# Which of the crystals of three elements had the wanted volume per atom

The goal was to find, among 9 crystals of three elements, a crystal with a volume per atom of 10.1 Å³, give or take 0.5 Å³. Candidates were calculated one by one with PBEsol in VASP. The known mean atomic mass of the candidates is shown in the following table.

\begin{tabular}{lrr}
\hline
candidate & structure & mean atomic mass (u) \\
\hline
Hf2VN3 & P-3m1 & 75 \\
Co6PdRu & Pmm2 & 70 \\
PdPtTe4 & C2/m & 135 \\
Ag3Au3Pb2 & R3m & 166 \\
LaCu3S3 & R-3 & 61 \\
YAu2Si2 & I4/mmm & 108 \\
Ti2CoMo & P4/mmm & 63 \\
Li4AgF5 & C2/m & 23 \\
Sn4As3P & Pm-3m & 91 \\
\hline
\end{tabular}

This rule held for crystals of three elements in earlier results: those with a higher mean atomic mass mostly had a larger volume per atom. It shaped the order of the search.

1. LaCu3S3 was calculated first. Its volume per atom came to 18.1 Å³.
2. Too high, and the search moved to a lower mean atomic mass, choosing Li4AgF5 (23 u), which gave 9.7 Å³.

That was close enough to 10.1 Å³, so this crystal was the one the search had been looking for. It took two runs.